Question: which of 16 crystals that contain arsenic has a longitudinal speed of sound of 3.964 km/s, within 0.100 km/s? The longitudinal speed of sound is calculated one candidate at a time with PBEsol in the unnamed plane-wave code.

From earlier calculations, the volume per atom of each candidate is known:

```
candidate            volume per atom (Å³)
Al3Ga3AsP5 (Cm)                    20.687
Ga5InAs6 (P3m1)                    23.567
Al7AsP6 (Cm)                       20.782
Ti2V2Si4As3P (I4mm)                14.402
Al5Sb3As2 (Imm2)                   26.475
Ga6Sb2AsP3 (P3m1)                  23.234
Al2In2SbAsP2 (Pmm2)                25.400
Al3In5As4P4 (Cm)                   24.645
Th2AsP (P4/mmm)                    22.497
Al5Ga3Sb4As4 (Cm)                  26.319
Al3BAs2P2 (Fmm2)                   19.019
AlIn2BiAs2 (Cm)                    29.042
Li5TiAs2N (P4/mmm)                 13.393
AlGaInAs3 (P6_3mc)                 24.484
Ga3InSb2As2 (P3m1)                 26.973
AlGa2AsP2 (Imm2)                   21.014
```

Earlier results for crystals that contain arsenic show that those with a larger volume per atom mostly have a lower longitudinal speed of sound. This guides the choice of the next candidate.

1. Al7AsP6 is calculated first and gives 7.503 km/s.
2. Too high, so a crystal with a larger volume per atom is next: AlIn2BiAs2 (volume per atom 29.042 Å³). It gives 3.764 km/s.
3. From the last two results on a straight line, the target lies at about 28.600 Å³ in volume per atom. The run on Ga3InSb2As2 (26.973 Å³) gives 4.180 km/s.

Outcome of the search: no match. By the guiding rule and the data, the wanted volume per atom lies between 26.973 Å³ and 29.042 Å³, and no untried candidate has a value between these two. Runs made: three runs. Closest value: 3.764 km/s, for AlIn2BiAs2.